### Selecting from crystals of space group I-4m2 by elastic constant C33

The question is which of 10 crystals of space group I-4m2 has an elastic constant C33 of 381.2 GPa, within 20.0 GPa. The elastic constant C33 is calculated for one candidate at a time with SevenNet-l3i5 in SevenNet 0.13.0. Earlier calculations give the formation energy of each candidate, as listed below.

<table>
<tr><th>candidate</th><th>formation energy (eV/atom)</th></tr>
<tr><td>Si2Ge3Sn</td><td>0.04</td></tr>
<tr><td>In3As2P</td><td>-0.23</td></tr>
<tr><td>MgHg2Te3</td><td>-0.40</td></tr>
<tr><td>GdFeCoGe2</td><td>-0.58</td></tr>
<tr><td>YTaSi2O8</td><td>-2.94</td></tr>
<tr><td>ScTaSi2O8</td><td>-2.94</td></tr>
<tr><td>BaCoNiAs2</td><td>-0.65</td></tr>
<tr><td>LaTaSi2O8</td><td>-2.84</td></tr>
<tr><td>LaNbSi2O8</td><td>-2.76</td></tr>
<tr><td>Al5In2P7</td><td>-0.52</td></tr>
</table>

The choice draws on earlier results for crystals of space group I-4m2: those with a higher formation energy mostly show a lower elastic constant C33.

First in line is LaTaSi2O8, whose elastic constant C33 is 407.9 GPa. Too high. Next comes BaCoNiAs2, whose formation energy is higher, at -0.65 eV/atom, and its result is 69.5 GPa. Drawing a straight line through the two latest results gives a formation energy of about -2.67 eV/atom. Among the remaining crystals, LaNbSi2O8 (-2.76 eV/atom) is nearest, with a result of 386.2 GPa. With 386.2 GPa, LaNbSi2O8 meets the target of 381.2 GPa, after three runs.